Using PBE in Quantum ESPRESSO, we searched for the pressure giving an electronic permittivity of 7.0 for PbTiO3 (P4mm), to within 0.1. Runs were possible only at 0, 4, 8 and 16 GPa.

The search began at 0 GPa, with a result of 6.1. Because the first run, at an extreme setting, already gave a value that was too low, the search could only move in one direction. 4 GPa came next and gave 7.0. That met the target. The final setting was 4 GPa, giving 7.0, after two runs.